The aim is to find the biaxial strain in the (010) plane at which the strain normal to the plane of LaNbO4 (C2/c) reaches 0.9 %, within 0.1 %. Calculations with PBEsol in Quantum ESPRESSO answer this. Runs could be carried out at -1, -0.5, +0.5 and +1 % and at no other setting.

At +0.5 %, the result is -0.4 %.

It is known that a crystal that is stretched in a plane usually gets thinner across it. With the current value too low, this fixes the side on which the next setting lies. The run at -1 % gave 0.9 %.

The result meets the target of 0.9 % within the tolerance. No further run is needed, and the search ends after two runs.